Finding the biaxial strain in the (0001) plane that gives CaLiAlF6 (P-31c) a desired density

The question here is at which biaxial strain in the (0001) plane the density of CaLiAlF6 (P-31c) reaches 3.009 g/cm³, within 0.005 g/cm³. Calculations with PBEsol in VASP are used to answer it. Calculations are available only at the following settings: -1.5, -0.75, 0, +0.75 and +1.5 %.

A first calculation at -1.5 % yields 3.035 g/cm³. With the result too high, we can rely on a simple physical fact: stretching a crystal usually lowers its density. The setting that this suggests next is 0 %, and it gives 2.989 g/cm³. The last two runs, joined by a straight line, suggest about -0.65 %. We therefore try -0.75 %, the nearest available setting, which gives 3.012 g/cm³. The result lies within the tolerance of the target value, so no further runs are needed.